## Setting the volume per atom of La2O3 (Ia-3) through the biaxial strain in the (111) plane

This section finds the biaxial strain in the (111) plane that gives La2O3 (Ia-3) a volume per atom of 18.273 Å³. The tolerance is 0.030 Å³. PET-MAD-S 1.6 calculations in UPET 0.3.1 are used. The available settings are 0, +0.8, +1.6 and +2.4 %. No other settings can be run.

First run: 0 %, giving 18.203 Å³. The value so far is too low. Since stretching a crystal usually gives it more volume, the next setting is +1.6 %. It gives 18.495 Å³.

Next is +0.8 %, which lies between 0 % and +1.6 %, where the target is bracketed. It gives 18.349 Å³. The results for 0 % and +0.8 % lie on either side of 18.273 Å³. The two settings are neighbours, and both results miss the tolerance. 0 % is the closest, with 18.203 Å³. A straight line between the results reaches the target at roughly +0.38 %.